Screening films with (010) faces that contain germanium by density of states near the Fermi level

Here, 9 films with (010) faces that contain germanium are candidates. One of them should have a density of states near the Fermi level of 0.487 states/eV per atom, within 0.010 states/eV per atom. The candidates are calculated one by one with PBE, using GPAW.

The mean nearest-neighbour distance of each candidate is known from earlier calculations. The values are listed below.

| candidate | crystal structure | film | mean nearest-neighbour distance (Å) |
|---|---|---|---|
| TiNbGe2(010) | Cmmm | 7.2 Å | 2.64 |
| VWSi2Ge2(010) | Cmmm | 16.1 Å | 2.59 |
| Nb3W3Si8Ge4(010) | – | 12 Å, Ge at the surface | 2.62 |
| PtIrGe2(010) | Pmc2_1 | 18.8 Å | 2.47 |
| TiGe2(010) | Fddd | 8.7 Å | 2.61 |
| YGe(010) | Cmcm | 16.1 Å | 2.85 |
| MoGe2(010) | Pnma | 3.5 Å | 2.54 |
| VGeO4(010) | Cmmm | 12.9 Å | 1.87 |
| NbWSi2Ge2(010) | Amm2 | 7.0 Å | 2.60 |

Earlier results for films with (010) faces that contain germanium show that those with a larger mean nearest-neighbour distance mostly have a higher density of states near the Fermi level. This is used to guide the choice.

The search begins with PtIrGe2(010). It gives 0.200 states/eV per atom.

The result is too low. A larger mean nearest-neighbour distance is therefore sought. YGe(010) is chosen (2.85 Å), and it gives 0.573 states/eV per atom.

The value is too high. The next candidate, Nb3W3Si8Ge4(010), has a smaller mean nearest-neighbour distance (2.62 Å). For it, 0.482 states/eV per atom is obtained.

The target of 0.487 states/eV per atom is met by this crystal. The search stops here.